To find which of 11 crystals that contain cadmium has an elastic constant C44 of 18.61 GPa within 0.70 GPa, we run Stillinger-Weber calculations in LAMMPS 22 Jul 2025, one candidate at a time.

The table below summarizes what earlier calculations give for the mean nearest-neighbour distance of each candidate.

| candidate | structure | mean nearest-neighbour distance (Å) |
|---|---|---|
| ZnCdSeS | R3m | 2.427 |
| Cd8Te3Se4S | P3m1 | 2.624 |
| Zn2Cd2TeSe2S | R3m | 2.507 |
| Zn2CdS3 | I-4m2 | 2.382 |
| Zn3Cd5SeS7 | P3m1 | 2.440 |
| Cd6TeSe2S3 | P3m1 | 2.570 |
| ZnCd4Te3Se2 | R3m | 2.642 |
| Cd3Hg3Te4Se2 | P3m1 | 2.714 |
| Cd3HgTe3Se | R3m | 2.732 |
| CdHg4Te5 | I-4m2 | 2.798 |
| ZnCdTe2 | R3m | 2.680 |

For crystals that contain cadmium, a larger mean nearest-neighbour distance has mostly gone along with a lower elastic constant C44 in earlier results. That trend guides which candidate to try.

The search opens with ZnCdSeS, and its elastic constant C44 is 34.42 GPa.

That is too high, so we turn to a crystal with a larger mean nearest-neighbour distance: Cd3HgTe3Se, whose mean nearest-neighbour distance is 2.732 Å. It gives 18.25 GPa.

That settles it: this is the crystal the search set out to find.